Target: a band gap of 4.530 eV ± 0.100 eV, sought among 11 crystals of space group Pm. Each candidate is a separate HSE06 calculation in the unnamed plane-wave code. Structures were taken as relaxed with r2SCAN prior to the calculations reported here. The table below gives the known mean atomic mass for every candidate.

\begin{tabular}{lr}
\hline
candidate & mean atomic mass (u) \\
\hline
SiGeSnN4 & 39.35 \\
HfTi2TaO8 & 48.60 \\
Zr3HfSi8 & 56.40 \\
SiGe3Sn2N8 & 42.53 \\
TaNbSb2O10 & 48.38 \\
PdPt3Si4 & 100.50 \\
Ge2SnN4 & 45.71 \\
Si5SnN8 & 26.51 \\
Li2YSbTe3Se & 85.79 \\
Al3GaSb2AsP & 62.51 \\
HfTi2VO8 & 37.76 \\
\hline
\end{tabular}

Among crystals of space group Pm, a higher mean atomic mass has mostly gone with a smaller band gap in earlier results. The search used this as a guide.

Starting with SiGe3Sn2N8, the calculated band gap is 2.807 eV. With the result too low, the next choice is Si5SnN8, which has a lower mean atomic mass (26.51 u). The calculation gives 4.519 eV. As this is close enough to the target of 4.530 eV, no further crystals were examined.